Screening crystals of space group I4/mmm for a target effective electron mass

Search among 14 crystals of space group I4/mmm for an effective electron mass of 0.179 mₑ, within 0.030 mₑ. Method: r2SCAN in the unnamed plane-wave code, one candidate per run.

Earlier calculations give the following values of band gap for the candidates.

| candidate | band gap (eV) |
|---|---|
| Rb5Ca2As3 | 0.46 |
| YAl2GaN4 | 2.29 |
| BaO2 | 2.69 |
| Ag5BrCl4 | 1.15 |
| Na4MgTe2Cl2 | 1.35 |
| YSc2InN4 | 1.03 |
| La2Ag2Si3O10 | 1.39 |
| Sr3Sn2O7 | 2.96 |
| BaSrZrSnO6 | 3.23 |
| MgPb2Te2Se | 1.02 |
| Th2SN2 | 2.35 |
| Na2La2Si3O10 | 3.38 |
| Ba3In2O6 | 1.38 |
| Sr3Al2O6 | 2.64 |

Guide for the choice: in earlier results on crystals of space group I4/mmm, those with a larger band gap mostly had a larger effective electron mass.

Sr3Al2O6 is calculated first: 0.610 mₑ.

Above target. Na4MgTe2Cl2, whose band gap is smaller at 1.35 eV, gives 0.374 mₑ.

Too high. Next is Rb5Ca2As3, with the smaller band gap of 0.46 eV, giving 0.195 mₑ.

This crystal matches the target of 0.179 mₑ. The search ends after three runs.